## Searching among films with (110) faces for a given ionisation energy

I wanted to find out which of 11 films with (110) faces had an ionisation energy of 6.024 eV, within 0.100 eV. The candidates were calculated one at a time with PBE in CP2K 2026.2. For the geometry, structures that had previously been relaxed with PBEsol were used. The table below lists the band gap of each candidate, taken from earlier calculations.

| candidate | crystal structure | film | band gap (eV) |
|---|---|---|---|
| ZnS(110) | zinc blende | 9.5 Å | 2.470 |
| SrCaPBr(110) | P4/mmm | 12.3 Å | 0.763 |
| CsRbNiF6(110) | F-43m | 6.1 Å | 1.903 |
| LiF(110) | rock salt | 4.3 Å | 5.849 |
| Mg3ZnO4(110) | P4/mmm | 6.3 Å | 2.324 |
| TaBO4(110) | I4_1/amd | 8.8 Å | 3.389 |
| TiPtGe(110) | half-Heusler | 12.5 Å | 0.160 |
| GaInP2(110) | I-42d | 8.0 Å | 1.326 |
| SiGe(110) | zinc blende | 3.9 Å, H-capped | 2.284 |
| Pb2TeSe(110) | Pmc2_1 | 15.9 Å | 0.348 |
| LiAsSe2(110) | C2/m | 16.2 Å | 0.275 |

For films with (110) faces, earlier results had shown that a larger band gap mostly went with a higher ionisation energy. The next candidate was chosen with this in mind.

The first calculation was for LiF(110), and the result was 6.960 eV.

Since the result was above the target, I moved to a smaller band gap and took TaBO4(110) (3.389 eV). This gave 8.094 eV.

Against the rule of thumb, TaBO4(110) took the result further from the target. The band gap was clearly not the only thing that counted, and the search went on. Because the result was too high, the search turned to a smaller band gap. SrCaPBr(110), with a band gap of 0.763 eV, gave 3.342 eV.

The last two results, joined by a straight line, pointed to a band gap of about 2.245 eV. The next candidate was therefore SiGe(110), with 2.284 eV, and it gave 5.073 eV.

A linear estimate from the last two results placed the target at a band gap of about 3.120 eV. The nearest candidate left was ZnS(110) (2.470 eV), which gave 6.020 eV.

This identified the crystal that had been sought, so no more candidates were checked.